Finding a crystal with the required volume per atom among crystals that contain boron

We seek, among 14 crystals that contain boron, one with a volume per atom of 9.2 Å³ (tolerance 0.4 Å³). Candidates are calculated one by one with PET-MAD-S 1.6 in UPET.

Known values of mean atomic mass for the candidates:

```
candidate,structure,mean atomic mass (u)
B4Sb3As,P-4m2,60
Cd3Pb3B2C2,P-6m2,100
Al3BN4,Pmm2,18
LaRu3B2,P6/mmm,77
LaB12,Fm-3m,21
AuB3P3,Pm,46
B2SbN,R3m,39
NbAlB4,Pmmm,27
AlBO3,R-3c,17
Y3Al2BN6,P3m1,35
HfTiBN,R3m,63
AlInB6As4P4,P1,39
BC2N,Pmm2,12
LuYB4C4,P4/m,36
```

For crystals that contain boron, earlier results show the volume per atom is mostly larger where the mean atomic mass is higher. That points the way. Candidate 1 is HfTiBN, with a volume per atom of 11.7 Å³. Above target, so the next candidate has a lower mean atomic mass. This is AuB3P3, at 46 u, giving 16.5 Å³. AuB3P3 does not follow the rule of thumb: its result lies further from the target. Other factors besides the mean atomic mass matter, and we continue. Since the value exceeds the target, we choose a lower mean atomic mass: BC2N (12 u), which gives 5.9 Å³. From the last two results, a straight line places the target at about 23 u in mean atomic mass. We take LaB12 (21 u) and obtain 8.4 Å³. A straight line through the last two results puts the target at a mean atomic mass of about 24 u. Of those left, NbAlB4 is nearest (27 u) and gives 8.9 Å³. That is close enough to the target, so this crystal is the answer.